### Which biaxial strain in the (001) plane gives Li5CuSO2 (P4/mmm) the wanted volume per atom

We searched for the biaxial strain in the (001) plane that gave Li5CuSO2 (P4/mmm) a volume per atom of 12.328 Å³, within 0.030 Å³. The calculations used PET-MAD-S 1.6 in UPET. Runs were possible only at -1.2, 0, +1.2 and +2.4 %.

A first run at +1.2 % came out at 12.543 Å³. We had a value that was too high. The physics was clear: stretching a crystal usually gives it more volume. So 0 % came next. Its result was 12.347 Å³. The result was close enough to the target of 12.328 Å³. The search ended after two runs.